The aim was to find which of 11 crystals with the zinc-blende structure that contain carbon had a density of 10.05 g/cm³, within 0.30 g/cm³. The density was calculated for one candidate at a time with PBEsol in GPAW 26.7.0.

Known values of the mean atomic mass for the candidates were as follows:

```
candidate,mean atomic mass (u)
MoC,54
TiC,30
SnC,65
GeC,42
ZrC,52
HfC,95
SiC,20
TaC,96
KC,26
NbC,52
WC,98
```

Among crystals with the zinc-blende structure that contain carbon, earlier results had shown that the density was mostly higher where the mean atomic mass was higher. The candidates were picked with this in mind.

For WC, the first candidate, the density came out as 12.87 g/cm³.

This was too high, so a crystal with a lower mean atomic mass came next: SnC, whose mean atomic mass was 65 u. It gave 6.83 g/cm³.

Since the value fell short of the target, HfC, with its higher mean atomic mass of 95 u, was taken next, giving 10.06 g/cm³.

That result was within the tolerance, and the search among the crystals ended with this one.